Here we search among crystals. There are 15 crystals that contain yttrium to choose from. We want a net spin moment per atom of 1.596 μB (within 0.060 μB). Each calculation uses VASP 6.6.1 with PBE and covers one candidate.

Before we start, here is the mean nearest-neighbour distance of each candidate, taken from earlier calculations.

```json
[
  {"candidate": "KYMo2O6", "structure": "P-6m2", "mean nearest-neighbour distance (Å)": 2.1725},
  {"candidate": "Y2TiCoO6", "structure": "P4/mmm", "mean nearest-neighbour distance (Å)": 2.0300},
  {"candidate": "CeYZn2Cu2P4", "structure": "Pc", "mean nearest-neighbour distance (Å)": 2.4830},
  {"candidate": "NdY2ClO4", "structure": "P4/mmm", "mean nearest-neighbour distance (Å)": 2.3801},
  {"candidate": "YMn6Si3Ge2Sn", "structure": "P-6m2", "mean nearest-neighbour distance (Å)": 2.5415},
  {"candidate": "GdYO2", "structure": "R3m", "mean nearest-neighbour distance (Å)": 2.2863},
  {"candidate": "YCrO3", "structure": "R-3c", "mean nearest-neighbour distance (Å)": 2.0242},
  {"candidate": "LaYV2O6", "structure": "P4/mmm", "mean nearest-neighbour distance (Å)": 2.0893},
  {"candidate": "YScTi2O6", "structure": "P-3m1", "mean nearest-neighbour distance (Å)": 2.0429},
  {"candidate": "YFeAsS", "structure": "P4/nmm", "mean nearest-neighbour distance (Å)": 2.5293},
  {"candidate": "YMn6Ge5Sn", "structure": "P-6m2", "mean nearest-neighbour distance (Å)": 2.5789},
  {"candidate": "YMn6GeSn5", "structure": "P-6m2", "mean nearest-neighbour distance (Å)": 2.7147},
  {"candidate": "KYCr2O6", "structure": "P-6m2", "mean nearest-neighbour distance (Å)": 2.0615},
  {"candidate": "YFeBi2O6", "structure": "R3", "mean nearest-neighbour distance (Å)": 2.1346},
  {"candidate": "YMn2Sb2", "structure": "P-3m1", "mean nearest-neighbour distance (Å)": 2.7929}
]
```

For crystals that contain yttrium, past results show a trend. When the mean nearest-neighbour distance is larger, the net spin moment per atom is mostly larger as well. We let this guide the search.

First up: KYMo2O6. We get a net spin moment per atom of 0.200 μB. To bring the value up, the next candidate has a larger mean nearest-neighbour distance: YMn2Sb2 (2.7929 Å). The result is 1.613 μB. This crystal is the one we were looking for.